Among 8 crystals that contain arsenic, the one with a volume per atom of 15.4 Å³, within 0.4 Å³, is sought. The volume per atom is calculated for one candidate at a time with BLYP+D3(BJ) in VASP 6.6.1. Known values of the mean atomic mass are collected for every candidate in the table below.

| candidate | structure | mean atomic mass (u) |
|---|---|---|
| InAs | rock salt | 94.9 |
| GaAs | zinc blende | 72.3 |
| BAs | zinc blende | 42.9 |
| ZrRuAs | P-62m | 89.1 |
| MnAs | NiAs type | 64.9 |
| InAs | zinc blende | 94.9 |
| NbAs | I4_1md | 83.9 |
| SbAs | R3m | 98.3 |

Earlier results for crystals that contain arsenic show that those with a higher mean atomic mass mostly have a larger volume per atom. This was used to guide the choice of candidates. For InAs (rock salt), the first candidate, the volume per atom is calculated to be 23.3 Å³. With the result above the target, MnAs is selected next for its lower mean atomic mass of 64.9 u. This yields 15.3 Å³. This crystal is thus the one sought, and no further candidates were calculated. In total, two runs were made.